At which biaxial strain in the (001) plane would the density of ZnS (zinc blende) come to 4.007 g/cm³, within 0.007 g/cm³? We answered this with PBE runs in VASP. Runs were possible only at -1.5, 0, +1.5 and +3 %.

The search began at +1.5 %, with a result of 3.961 g/cm³. Because stretching a crystal usually lowers its density, and the value so far was too low, we moved to 0 %. It gave 4.009 g/cm³. This met the target of 4.007 g/cm³ within the tolerance after two runs in total. Interpolating between runs, exactly 4.007 g/cm³ would have been reached at about +0.06 %.